## Strain along [010] under uniaxial stress as a control on the mean nearest-neighbour distance of ZrTi6C2N5 (Cm)

We ask at which strain along [010] under uniaxial stress the mean nearest-neighbour distance of ZrTi6C2N5 (Cm) reaches 2.0763 Å, within 0.0008 Å, and answer this with PBEsol calculations in VASP 6.6.1. It should be kept in mind that the calculations were restricted to -3, -2, -1 and 0 %.

The first run, at 0 %, gives 2.0926 Å. The current value is too high, and the physics offers a clear guide here: stretching a crystal usually moves its atoms apart. Following this, the search turns to -1 %, where the value is 2.0922 Å. The value approached the target but did not reach it. Moving on to -3 %, the result is 2.0767 Å. This meets the target of 2.0763 Å within the tolerance, which concludes the search after three runs.